Among 15 crystals of space group P3m1, we looked for a crystal with a volume per atom of 26.9 Å³, within 0.6 Å³. Each candidate was calculated separately with r2SCAN+rVV10 in the unnamed code.

Before the search, the mean atomic mass of every candidate was already known. The values are listed here.

| candidate | mean atomic mass (u) |
|---|---|
| Ti2CoNi2Si4 | 42.71 |
| BeCdTeSe | 82.00 |
| Pt2Re2Te7Se | 144.56 |
| In2SbP | 95.59 |
| Bi2TeSe | 156.13 |
| HfTiTe2Se2 | 106.58 |
| SnC | 65.36 |
| WMo3Te6Se2 | 116.27 |
| AlBTeC | 44.35 |
| Mo4Te3Se4S | 92.88 |
| AlIn2As3 | 80.23 |
| Al3NiPt | 66.94 |
| Ga3InSe4 | 79.98 |
| ZnSiGe2O5 | 35.41 |
| BiPTe2 | 123.79 |

The choice of the next candidate followed earlier results for crystals of space group P3m1, in which a higher mean atomic mass was mostly accompanied by a larger volume per atom.

1. AlBTeC was taken first, and its volume per atom came out at 15.2 Å³.
2. Since the value was too low, the next candidate had a higher mean atomic mass. This was HfTiTe2Se2, with a mean atomic mass of 106.58 u, and it gave 26.6 Å³.

That result matched 26.9 Å³ within the tolerance, so the search stopped after two runs.